The task is to pick, from 9 crystals of space group Pmm2, a crystal whose Debye temperature is 242 K, give or take 4 K. Each candidate is calculated in turn with PBE, using SIESTA 5.4.2. The following table gives the mean atomic mass of each candidate. These values are known before the search begins.

<table>
<tr><th>candidate</th><th>mean atomic mass (u)</th></tr>
<tr><td>LuZrHf2</td><td>155.79</td></tr>
<tr><td>CaCdPCl</td><td>54.73</td></tr>
<tr><td>ZnCdSeS</td><td>72.21</td></tr>
<tr><td>SrCdPCl</td><td>66.61</td></tr>
<tr><td>LaZrHf2</td><td>146.78</td></tr>
<tr><td>RbLaSeO</td><td>79.84</td></tr>
<tr><td>Zn2Hg2Te3S</td><td>118.35</td></tr>
<tr><td>NaZn2TlF6</td><td>47.21</td></tr>
<tr><td>AlInSbP</td><td>73.63</td></tr>
</table>

When we choose among the candidates, a pattern from earlier results helps. In crystals of space group Pmm2, those with a higher mean atomic mass mostly have a lower Debye temperature.

We start with Zn2Hg2Te3S, whose Debye temperature comes out as 185 K.

Too low. So the next pick has a lower mean atomic mass. ZnCdSeS, with 72.21 u, gives 245 K.

This matches the target of 242 K, so this crystal is the one we were looking for. The search took two runs.